# Looking through crystals of space group P3m1 that contain carbon for a suitable elastic constant C33

The task is to find which of 11 crystals of space group P3m1 that contain carbon comes to an elastic constant C33 of 523 GPa, allowing 20 GPa. The candidates are calculated with PBE in the unnamed code, one at a time. From previous calculations, the formation energy is known for all of the candidates. These values are collected in the table.

```
candidate  formation energy (eV/atom)
Si4GeC5                        −0.128
Nb2WCN2                        −0.756
TiSi5C6                        −0.212
TaSiC2                         −0.060
Si2Ge2SnC                       0.553
HfVWC3                         −0.423
Ga2CO                          −0.457
Si5SnC6                         0.003
NbMo3C2N2                      −0.377
Si5GeC6                        −0.153
Si2Ge2PbC                       0.335
```

Among crystals of space group P3m1 that contain carbon, the elastic constant C33 has mostly been found to decrease as the formation energy becomes higher in earlier results, so this helped decide which candidate to try next.

The search starts with NbMo3C2N2, which gives 742 GPa. The value is too high. The next choice is therefore TaSiC2, which has a higher formation energy of −0.060 eV/atom, and its result is 417 GPa. A straight line through the two latest results points to a formation energy near −0.163 eV/atom. The remaining candidate closest to this is Si5GeC6 (−0.153 eV/atom). The calculation yields 511 GPa. The result is within the tolerance, which means this crystal is the answer, found after three runs.